The question addressed was at which biaxial strain in the (0001) plane the density of AlCuO2 (P6_3/mmc) attains 5.360 g/cm³, within 0.020 g/cm³. It was answered by r2SCAN calculations performed with the unnamed plane-wave code. Calculations can be performed only at the following settings: -3.6, -2.4, -1.2 and 0 %.

Initially, 0 % was used, and 5.141 g/cm³ was obtained. A value that is too low has been obtained up to this point. Since stretching a crystal usually lowers its density, the setting −1.2 % is selected next, and the result is 5.247 g/cm³.

A linear estimate from the two most recent runs gives about −2.5 %. Since −2.4 % is the nearest available setting, it was used. The result was 5.358 g/cm³. The tolerance is met, and the search is concluded with three runs in total.

In the table below, each run described above is given in the order of execution.

```
strain (%)  density (g/cm³)
0                     5.141
−1.2                  5.247
−2.4                  5.358
```